We look for the pressure that brings the lattice parameter a of AlIr (CsCl type) to 2.9598 Å. A deviation of 0.0010 Å is allowed. The method is SCAN, in GPAW. We can run the calculation at 0, 2.5, 5 and 7.5 GPa only.

The first run is at 0 GPa. It gives 2.9687 Å. At this point the value is too high. The next setting follows from a known fact: pressure usually shortens the lattice parameters. So we take 5 GPa. This gives 2.9510 Å. A linear estimate from the last two runs gives about 2.5 GPa. The closest setting we can use is 2.5 GPa. The result is 2.9597 Å. The value lies within the tolerance, so we stop.